For Cu4SiCO6 (C2), the question is which pressure yields a mean nearest-neighbour distance of 1.6038 Å within 0.0010 Å. Calculations with PET-OMat-S, carried out in UPET 0.3.1, provide the answer. No settings other than 0, 2, 4 and 8 GPa were considered in the runs.

Starting at 0 GPa, the result is 1.6061 Å. The current value is too high, and the physics offers a clear guide here: pressure usually brings the atoms closer together. Following this, the search turns to 4 GPa, where the value is 1.5965 Å.

Since the results at 0 GPa and 4 GPa bracket the target, we try 2 GPa, which lies between them, and obtain 1.6006 Å. The settings 0 GPa and 2 GPa are neighbours in the available range, and the target of 1.6038 Å lies between their results, yet neither result falls within the tolerance. The closest is 0 GPa, with 1.6061 Å. A straight line between the two results would reach the target at about 0.8 GPa.

The table below lists every run described above, in the order in which it was carried out.

| pressure (GPa) | mean nearest-neighbour distance (Å) |
|---|---|
| 0 | 1.6061 |
| 4 | 1.5965 |
| 2 | 1.6006 |